Setting biaxial strain in the (0001) plane to obtain a target strain normal to the plane for CoCuPd (P-3m1)

The aim was to find the biaxial strain in the (0001) plane at which the strain normal to the plane of CoCuPd (P-3m1) reached 1.2 %, within 0.1 %. Calculations with EAM in LAMMPS 22 Jul 2025 were used to answer this. Calculations could be carried out only at -1.5, -0.75, +0.75 and +1.5 %.

The first run, at +1.5 %, gave −1.3 %. At this point the result was too low. It is known that a crystal that is stretched in a plane usually gets thinner across it. The search therefore moved to −0.75 %, which gave 0.6 %. A linear estimate from the last two runs put the target at about −1.46 %, so the next run was made at the nearest available setting, −1.5 %. It gave 1.2 %. This value was accepted as within the tolerance, which ended the search.